Calculations with PBE in GPAW 26.7.0 are used to find at which biaxial strain in the (110) plane the volume per atom of CaHfTiPbO6 (I-4) comes to 13.00 Å³, within 0.03 Å³. Runs could be performed at -2, -1, 0, +1 and +2 % and at no other settings.

At 0 %, the first run yields 12.85 Å³. Here the value was too low, and stretching a crystal usually gives it more volume. The next setting chosen on that basis was +2 %, giving 13.19 Å³. On a straight line through the two latest results, the target falls at about +0.9 %, and the run at +1 %, the nearest available setting, gives 13.02 Å³. The result falls within the tolerance, which concluded the search.